The question is which share of Au replaced by W brings the mean nearest-neighbour distance of Au (bcc) to 2.84 Å, within 0.01 Å. Calculations with r2SCAN in VASP answer it. The set of possible settings is limited to 0, 25, 50, 75 and 100 %.

The search starts at 75 %. The result is 2.77 Å. Too low. A probe at 50 % is needed to find the direction. It yields 2.78 Å. The last step went the right way, but not far enough. The next run goes further, to 0 %. It gives 2.84 Å. This is close enough to 2.84 Å. The search is complete.